## Searching crystals that contain titanium for a chosen band gap

Here we look for a crystal with a band gap of 3.32 eV, within 0.10 eV, among 13 crystals that contain titanium. One candidate at a time is calculated with PBE using CP2K 2026.2. As a preparation step, all crystal structures were relaxed with r2SCAN. As a starting point, the known mean atomic mass of every candidate is listed in the table below.

```
candidate    structure  mean atomic mass (u)
Ti3WSi3Ge           Pm                  60.5
ZrHfTi2N4        I-4m2                  52.7
Ba3ZrTi2Se9       P4mm                  87.3
Ba2SrTi3O9        Pmm2                  43.3
TiWSi4            Amm2                  57.3
TiSi3O8           Fmm2                  21.7
TiO2             Fd-3m                  26.6
ZrTiS4           P-4m2                  44.6
HfTiSi2O8           P2                  34.2
SrTi2SnO6       P4/mmm                  39.8
Zr2HfTiN4         Pmm2                  58.1
ZrTi3O8           Immm                  30.2
BaCaTi2O6         Pmm2                  36.9
```

What do earlier results for crystals that contain titanium tell us? Mostly, a higher mean atomic mass goes together with a smaller band gap, and we will let this guide the choice.

1. As a first try, SrTi2SnO6 gives 1.52 eV.
2. This is too low, so a crystal with a lower mean atomic mass is taken next: TiSi3O8, with 21.7 u. It gives 4.19 eV.
3. Next, we draw a straight line through the last two results. It meets the target near a mean atomic mass of 27.6 u, so we take TiO2, the closest remaining candidate at 26.6 u, and get 3.30 eV.

Here we have found the crystal we wanted, after three runs.